Which of 14 crystals of space group R-3m that contain carbon has a volume per atom of 15.0 Å³, within 0.2 Å³? To answer this, I calculated the volume per atom of one candidate after another with MACE-MPA-0 in MACE.

I used the already known mean atomic masses of the candidates, collected in the following table.

| candidate | mean atomic mass (u) |
|---|---|
| Ta5Al2C3 | 99.47 |
| Ti2CN | 30.44 |
| Hf2PC | 99.99 |
| Hf5Al2C3 | 98.24 |
| Al6As2C3 | 31.62 |
| TaNb3C4 | 63.46 |
| Ti3VC2N2 | 30.82 |
| Zr2Nb2MoC5 | 52.43 |
| Hf2BC | 94.95 |
| HfWC2 | 96.59 |
| Nb2CO | 53.46 |
| Zr3Hf2C5 | 69.07 |
| Ti2Nb2MoC5 | 43.76 |
| V2WMo2C5 | 53.77 |

I picked the next candidate using a trend seen in earlier results for crystals of space group R-3m that contain carbon, where those with a higher mean atomic mass mostly also have a larger volume per atom.

The volume per atom of Ti2CN, the first candidate, is 9.8 Å³. To raise the result, I turned to Hf2PC, which has a higher mean atomic mass of 99.99 u. Its result is 15.0 Å³. This crystal is therefore the one I was looking for.